# Finding the biaxial strain in the (001) plane that gives NaBiS2 (I4_1/amd) a chosen volume per atom

The question is which biaxial strain in the (001) plane brings the volume per atom of NaBiS2 (I4_1/amd) to 23.05 Å³, within 0.07 Å³. Runs with PBEsol in GPAW are used to find it. The available runs cover the settings 0, +1, +2 and +3 %. No other setting can be run.

The first run, at 0 %, gives 22.92 Å³. The value obtained so far was too low. It is known that stretching a crystal usually gives it more volume. The next run therefore used +1 %, on the side this points to. It gave 23.29 Å³. No available setting gives a result within the tolerance. The target of 23.05 Å³ is bracketed by the neighbouring settings 0 % and +1 %. Of these, 0 % comes closest, with 22.92 Å³. A straight line through the two results meets the target at roughly +0.4 %.